Protocol: the biaxial strain in the (001) plane needed for a target minimum direct gap of GeSnSe4 (I-4)

Using GPAW with PBE+D3(BJ), I determine at which biaxial strain in the (001) plane the minimum direct gap of GeSnSe4 (I-4) is 1.276 eV, to within 0.005 eV. I took the crystal structures from a previous relaxation with PBEsol. My calculations are restricted to the settings -0.8, 0, +0.8 and +1.6 %, so I cannot evaluate any value in between.

At 0 %, the first calculation yields 1.233 eV. Too low so far. Since a single point does not tell me the direction, I run at +0.8 % as well and obtain 1.261 eV.

I estimate the target at about +1.23 % with a straight line through the previous two runs. Running at +1.6 %, the nearest setting, I obtain 1.286 eV. I stop here with no setting inside the tolerance. The results for the adjacent settings +0.8 % and +1.6 % lie on either side of 1.276 eV. Of these, +1.6 % comes closer, at 1.286 eV. Interpolating linearly between them, I would expect the target at about +1.28 %.